This search runs through 11 crystals that contain indium one at a time, calculating the band gap with HSE06@PBE in GPAW 26.7.0, until one gives 1.08 eV within 0.02 eV. The structures used here come from a prior relaxation with r2SCAN+D3(BJ).

Known beforehand for all candidates is the mean atomic mass, given here:

```
candidate          mean atomic mass (u)
InTe (P-6m2)                      121.2
In4TeSeS2 (Cm)                     91.2
In8Te3Se3S2 (Pm)                  100.1
GaIn3Se3S (Pm)                     85.4
InTe (P6_3/mmc)                   121.2
MgIn2S4 (P6_3mc)                   54.6
Ga3In3Te4Se2 (Cm)                 101.8
Ga3InSe4 (Cm)                      80.0
GaIn3Se2S2 (Pm)                    79.5
In4Se3S (Pm)                       91.0
In2SeS (P3m1)                      85.2
```

Previous results on crystals that contain indium indicate that the band gap is mostly smaller when the mean atomic mass is higher. This trend directs the search. First, GaIn3Se3S is calculated. Result: 1.21 eV. The value is too high. The candidate In8Te3Se3S2 has a higher mean atomic mass, 100.1 u, and its result is 0.90 eV. A straight line through the last two results puts the target at a mean atomic mass of about 91.6 u. Of the remaining candidates, In4TeSeS2 comes nearest (91.2 u) and gives 1.20 eV. The search ended without a match. From the results so far and the search rule, the wanted crystal should have a mean atomic mass between 91.2 u and 100.1 u. No untried candidate lies in that range. Closest result: In4TeSeS2, with 1.20 eV.